At which biaxial strain in the (11-20) plane does the band gap of LiO (P6_3/mmc) reach 1.94 eV, within 0.01 eV? I ran LDA calculations in FLEUR MaX-R8.1 to find out. The crystal structures were relaxed with r2SCAN beforehand. The settings we could run are -1, 0, +1 and +2 %. Nothing in between was computed.

Starting at 0 % gives 2.06 eV.

The value is above the target, but one run says nothing about the slope. A second run at -1 % gives 2.11 eV.

The last two runs, joined by a straight line, hit the target at roughly +2.4 %. +2 % is the nearest setting I can use, and it gives 1.94 eV.

That meets the target of 1.94 eV within the tolerance. The search is finished.